Searching films that contain nitrogen for a given ionisation energy

The question addressed here is which of 9 films that contain nitrogen reaches an ionisation energy of 6.04 eV, allowing a deviation of 0.09 eV. Candidates were calculated singly with PBEsol in Quantum ESPRESSO.

The table below gives, for each candidate, the mean nearest-neighbour distance obtained in earlier calculations.

| candidate | crystal structure | film | mean nearest-neighbour distance (Å) |
|---|---|---|---|
| ScAl5N6(010) | C2/m | 8.8 Å | 1.9567 |
| YSc2InN4(100) | I-4m2 | 11.5 Å | 2.2161 |
| Sc3AlN4(010) | C2/m | 4.6 Å | 2.0118 |
| ScN(110) | rock salt | 9.5 Å | 2.1056 |
| Ge3N4(0001) | P6_3/m | 7.7 Å | 1.7978 |
| CaScTlN2(11-20) | R3m | 5.1 Å | 2.1258 |
| Al2Ga5N7(110) | – | 11 Å, Al at the surface | 1.8909 |
| Ba3GaN3(0001) | P6_3/m | 11.4 Å | 2.2280 |
| AlGaAsN(11-20) | R3m | 5.3 Å | 2.0219 |

The selection is guided by earlier results for films that contain nitrogen: in these, a larger mean nearest-neighbour distance mostly goes with a lower ionisation energy.

1. For AlGaAsN(11-20), the first candidate, the calculated ionisation energy is 4.84 eV.
2. As the result falls short of the target, the search moves to a smaller mean nearest-neighbour distance. The next candidate, Al2Ga5N7(110) (1.8909 Å), yields 5.50 eV.
3. The next candidate is Ge3N4(0001), selected for its smaller mean nearest-neighbour distance of 1.7978 Å, since the previous value was too low. Its result is 5.99 eV.

Since the value is within the tolerance, this crystal is identified as the one sought, and no further candidates need to be examined.